The task is to find out at which pressure the density of MgSnO2 (P4mm) equals 4.633 g/cm³, within 0.030 g/cm³, using calculations with PET-OMat-S+D3(BJ) in UPET 0.3.1. The available settings are 0, 1, 2 and 4 GPa, and runs can only be done at these values.

We start at 0 GPa and get 4.366 g/cm³. So far the value is too low. Here some physics helps: pressure raises the density. Following that, we try 2 GPa and get 4.648 g/cm³. This result is within the tolerance, and we are done after two runs. An interpolation between the runs puts the exact value of 4.633 g/cm³ at about 1.89 GPa.